Which of 8 crystals that contain tin has a band gap of 1.998 eV, within 0.080 eV, is examined here with r2SCAN in VASP, the band gap being calculated for one candidate at a time.

Each candidate's mean atomic mass, already known, is given in the table below.

```
candidate               mean atomic mass (u)
Ba3SnO4 (Amm2)                          74.3
Sn8Pb2Te5Se5 (Cm)                      119.8
NiCuSn8 (C222)                         107.2
SnO2 (rutile)                           50.2
BaCaSn4Pb2O12 (P4/mmm)                  62.9
Sn4PbTe4Se (I4/mmm)                    127.1
Zr5AuSn3 (P6_3/mcm)                    112.1
CdSnO3 (Cm)                             55.8
```

Earlier results indicate that, within crystals that contain tin, the band gap mostly falls as the mean atomic mass rises: those with a higher mean atomic mass have a smaller band gap. The search was directed on this basis.

The first candidate is Sn8Pb2Te5Se5, for which a band gap of 0.217 eV is obtained.

The value is too low, and BaCaSn4Pb2O12, having a lower mean atomic mass of 62.9 u, is therefore examined. It gives 2.143 eV.

The last two results, joined by a straight line, indicate a mean atomic mass of approximately 67.2 u. The candidate closest to this, Ba3SnO4 (74.3 u), gives 1.988 eV.

This crystal is therefore the one that was sought, and the search was concluded after three runs.